At which biaxial strain in the (11-20) plane does the in-plane stress of Pt4GeTe5 (R-3m) come to 1.403 GPa, within 0.300 GPa? Calculations with PET-OMat-S in UPET 0.3.1 answer this. You may choose from -2.4, -1.2, +1.2 and +2.4 %, and no other settings are possible.

The search begins at +2.4 %, which gives 2.615 GPa. So far the result is too high, and it is known that more stretching needs more tensile stress. The search therefore continues with −1.2 % and obtains −1.711 GPa. A straight line through the last two runs reaches the target at about +1.4 %. The nearest available setting is +1.2 %, which gives 1.388 GPa. That is close enough to 1.403 GPa to lie within the tolerance, so the search stops after three runs.